The aim is to find, among 10 crystals of space group Pnma, one whose maximum zone-centre phonon frequency without LO shift comes to 508 cm⁻¹, within 30 cm⁻¹. I ran MACE-MPA-0 in MACE for one candidate at a time.

Here are the candidates with their volume per atom, as found in earlier calculations:

```
candidate,volume per atom (Å³)
HfMoC,14.00
BaGaBO4,13.10
LaLuO3,14.63
Fe3C2,8.03
SrInSn,31.28
CdAl2O4,10.83
CsBaBr3,43.79
CuBiTe2,30.57
LaLuS3,24.23
LaLuSe3,27.56
```

For crystals of space group Pnma, the earlier data suggest a pattern: the volume per atom and the maximum zone-centre phonon frequency without LO shift mostly move in opposite directions. So when I needed a lower maximum zone-centre phonon frequency without LO shift, I looked at candidates with a larger volume per atom.

I calculated CdAl2O4 first. The result was 811 cm⁻¹.

Too high. I picked LaLuS3 next, with a larger volume per atom of 24.23 Å³, and obtained 345 cm⁻¹.

Since the result was too low, the next candidate needed a smaller volume per atom. I chose HfMoC, with 14.00 Å³, and got 510 cm⁻¹.

This crystal is the one I was looking for, so the search ends here.